Among crystals that contain zinc: finding a crystal with a given Debye temperature

Among 10 crystals that contain zinc, we looked for one with a Debye temperature of 438.87 K, within 10.00 K. The Debye temperature was calculated with SevenNet-l3i5 in SevenNet, candidate by candidate. Each candidate came with a known mean atomic mass, shown below.

```
candidate	structure	mean atomic mass (u)
Zn4TeSe3	P3m1	78
MgZnF4	P-42_1m	28
Zn4SiSnO8	F-43m	38
ZnCu2GeSe4	I-4	73
Zn2CdHg3Se6	P3m1	110
ZnIn2GeO6	R-3	46
MgZnGe4O10	Amm2	34
ScZnInO4	R3m	41
ZnSn2PbO4	I4mm	72
Y2ZnPt	P4/mmm	110
```

We relied on a trend seen in crystals that contain zinc. Where the mean atomic mass was higher, the Debye temperature was mostly lower. The next candidate was picked on that basis.

1. First came ZnSn2PbO4. Its Debye temperature was 189.91 K.
2. The result was below the target. We chose MgZnF4, whose mean atomic mass was lower at 28 u. It gave 475.04 K.
3. Fitting a straight line to the last two results gave a mean atomic mass of about 34 u. The next run was on MgZnGe4O10, with 34 u. The value was 540.14 K.
4. MgZnGe4O10 moved the result away from the target, contrary to the rule. Other things besides mean atomic mass mattered. The search went on. A candidate with a higher mean atomic mass should bring the value down. The next one is ZnIn2GeO6, whose mean atomic mass is 46 u, and it gives 436.20 K.

That was within the tolerance, so this crystal was the one sought. No more crystals were tried.